Search over thickness of a film with (11-20) faces for a target electron affinity in MgO (wurtzite)

At which thickness of a film with (11-20) faces does MgO (wurtzite) reach an electron affinity of 2.096 eV, to within 0.006 eV? This is settled by r2SCAN calculations run in VASP 6.6.1. Available settings for the runs: 5, 6.6, 8.3 and 9.9 Å, and no others.

First run at 8.3 Å: 2.121 eV.
The value lies above the target. Since one run cannot tell which direction helps, a second is made at 5 Å, with 2.221 eV.
That step went the wrong way, so the next run is on the other side, at 9.9 Å. It gives 2.099 eV.
That is within tolerance, so the search stops here.